The question is at which biaxial strain in the (0001) plane the density of states near the Fermi level of TaSnSe4 (P-3m1) reaches 0.39 states/eV per atom, within 0.01 states/eV per atom. I answer it with PBE+D3(BJ) calculations in GPAW 26.7.0. The set of settings I can compute is fixed to -3, -1.5, 0, +1.5 and +3 %, and no other setting can be checked.

The first run, at 0 %, gives 0.34 states/eV per atom. The result falls short of the target. To see which way to move, I make a second run at +3 %, which gives 0.40 states/eV per atom.

With this the target is met, and I close the search after two runs. Interpolating between the runs, I would expect exactly 0.39 states/eV per atom at about +2.50 %.